Question: which biaxial strain in the (001) plane gives AlGa2P3 (I-4m2) a density of 3.46 g/cm³, within 0.01 g/cm³? It is answered by runs with MACE-MPA-0 in MACE. Results can be obtained for -1.5, -0.75, 0, +0.75 and +1.5 %, and for no other settings.

Starting at 0 %, the result is 3.44 g/cm³. Here the value is too low. It is known that stretching a crystal usually lowers its density, so −1.5 % is chosen next. The run gives 3.50 g/cm³. By a linear estimate from the last two runs, the target lies near −0.50 %. The closest setting available, −0.75 %, gives 3.47 g/cm³. Here the result meets the target of 3.46 g/cm³ within the tolerance, and the search is finished.